The aim here is to find the share of S replaced by Se at which the volume per atom of TaCu3S4 (P-43m) comes to 21.648 Å³, within 0.090 Å³. Each step is a PBEsol calculation run in Quantum ESPRESSO. Calculations are available only at 0, 25, 50, 75 and 100 %, so the answer has to be one of these settings.

At 75 %, the starting point, the result is 21.259 Å³. We are below the target, but one result is not enough to fix the direction. A run at 100 % gives 21.709 Å³. The result is therefore acceptable and no further runs are needed. Interpolation between the calculated points puts the setting for exactly 21.648 Å³ at about 96.6 %.